A search over the share of O replaced by S for a given mean nearest-neighbour distance of ZnO (zinc blende)

Task: find the share of O replaced by S that gave ZnO (zinc blende) a mean nearest-neighbour distance of 2.062 Å, to within 0.020 Å. The calculations were done with PBE in GPAW. The available settings were 0, 25, 50, 75 and 100 %, and no calculations were made between or beyond them.

The first run, at 50 %, gave 2.123 Å. The value was too high. Since one run could not tell us the direction, we tried 0 % next and obtained 2.000 Å.

According to a straight line through the two latest points, the target lay near 25 %. A run at 25 %, as close to this as possible, gave 2.065 Å. The value was within the tolerance of the target, which ended the search.